### The lattice parameter a of CaSi2 (R-3m) as a function of share of Si replaced by Ge

For CaSi2 (R-3m), we seek the share of Si replaced by Ge giving a lattice parameter a of 3.9341 Å, with a tolerance of 0.0080 Å, from PET-OMat-S calculations carried out in UPET. Calculations are available only at 0, 37.5, 50, 87.5 and 100 %.

We begin at 100 %, which gives 4.0246 Å. At the extreme setting the first result was too high, which leaves settings on one side only. The next run, at 50 %, gave 3.9326 Å.

This value falls within the tolerance, and no further runs are needed. Interpolation between the runs places the exact value of 3.9341 Å at about 50.8 %.